Among 13 crystals that contain oxygen, the search looks for a mean nearest-neighbour distance of 2.038 Å, within 0.020 Å. Each candidate receives its own calculation with MACE-MPA-0 in MACE. The table below gives the known mean atomic mass for all candidates.

```
candidate  structure  mean atomic mass (u)
RuPbO4          Cmmm                 62.04
GeSnO4       P-42_1m                 42.56
HfSiN2O         P2_1                 50.12
ZrHf2NbO8       Cmmm                 55.76
La4Se3O4        Amm2                 77.87
WSiO4          F-43m                 45.99
TaNbAg2O6        R-3                 58.56
Mn5NiO8         R-3m                 32.96
ZnCdGeO4        Pmma                 44.92
YScAlInO6         R3                 37.17
ZrSi2GeO8       P3m1                 29.00
La2YAlO6        Amm2                 48.97
NaLaSn2O6      I-42m                 49.53
```

Earlier results for crystals that contain oxygen show that those with a higher mean atomic mass mostly have a larger mean nearest-neighbour distance. This guides the choice of candidates.

WSiO4 comes first and gives 1.681 Å. Since the value lies below the target, the search picks RuPbO4, whose mean atomic mass of 62.04 u is higher. It gives 2.023 Å. The search ends here, after two runs, with this crystal as the answer.